The aim is to find the biaxial strain in the (100) plane at which Na2BrF (Pmmn) has a mean nearest-neighbour distance of 2.495 Å, to within 0.001 Å. The runs use PBE in GPAW. The settings available for the runs are -2.4, -1.6, -0.8 and 0 %, and no others.

The first run, at 0 %, gives 2.508 Å. The value so far is too high. Since stretching a crystal usually moves its atoms apart, we move to -0.8 %, which gives 2.501 Å. From the last two runs, a linear estimate points to -1.49 %. Rounding to the nearest available setting, we run at -1.6 % and obtain 2.495 Å. That is within the tolerance, and the search ends after three runs.